From a pool of 12 crystals that contain aluminium, one candidate at a time is calculated with LDA in CP2K 2026.2, with the goal of finding a band gap of 3.39 eV to within 0.20 eV. The crystal structures had previously been relaxed with PBE.

Known values of the mean atomic mass for all candidates are summarised as follows.

```
candidate            mean atomic mass (u)
Mn2Al2GaGe (P4mm)                      51
GaAl3N4 (P6_3mc)                       26
Sc2AlInN4 (P2/m)                       36
AlGa2P3 (Imm2)                         43
Al4GaAsP4 (Cm)                         38
Sc2Al (P6_3/mmc)                       39
TiMn4Al8 (I4/mmm)                      37
Al3GaO6 (R32)                          25
V3Al3N8 (R-3m)                         25
AlIn2N3 (Cmc2_1)                       50
TiAl6Mo (C2/m)                         38
AlH3O3 (P2_12_12_1)                    11
```

In the case of crystals that contain aluminium, earlier work shows that a higher mean atomic mass is largely associated with a smaller band gap, and the search is steered accordingly.

TiAl6Mo is calculated first and gives 0.00 eV. The result is below the target, so AlH3O3, with a lower mean atomic mass of 11 u, is calculated next and gives 5.67 eV. Since the result lies above the target, the next candidate should have a higher mean atomic mass. The choice is Al3GaO6 (25 u), giving 4.33 eV. The last two results, joined by a straight line, point to a mean atomic mass of about 35 u. Among the candidates left, Sc2AlInN4 is nearest, with 36 u, and gives 1.33 eV. A straight line through the last two results places the target at a mean atomic mass of about 28 u. Of the remaining candidates, GaAl3N4 (26 u) comes closest and gives 3.42 eV. The target is reproduced within the tolerance, and this crystal is accordingly selected.